The question is at which biaxial strain in the (0001) plane the volume per atom of TaNb3C4 (P-6m2) reaches 13.871 Å³, within 0.020 Å³, and CHGNet 0.3.0 calculations in the chgnet package are used to find it. Keep in mind that the available settings are limited to 0, +0.8, +1.6 and +2.4 %.

The search begins at 0 %, which gives 13.401 Å³.

At this point the result is too low. We know that stretching a crystal usually gives it more volume, so the search moves to +1.6 %, and that run gives 13.703 Å³.

A linear estimate from the last two results points to roughly +2.49 %. Running at +2.4 %, the nearest setting to that, gives 13.860 Å³.

The result is within the tolerance, which ends the search after three runs.